Finding the strain along [1-100] under uniaxial stress at which MgZn5O6 (P3m1) reached a chosen mean nearest-neighbour distance

The question was at which strain along [1-100] under uniaxial stress MgZn5O6 (P3m1) would have a mean nearest-neighbour distance of 1.9770 Å, to within 0.0004 Å. Calculations with r2SCAN in VASP were used to answer it. Because runs were possible at -2, -1, 0, +1 and +2 % only, the search was restricted to this set of settings.

The first setting tried was 0 %, and the result was 1.9724 Å.

At this point the value was too low. From physics, stretching a crystal usually moves its atoms apart. Following this, +2 % was run next and gave 1.9770 Å.

This was within the tolerance of the target, so the search ended.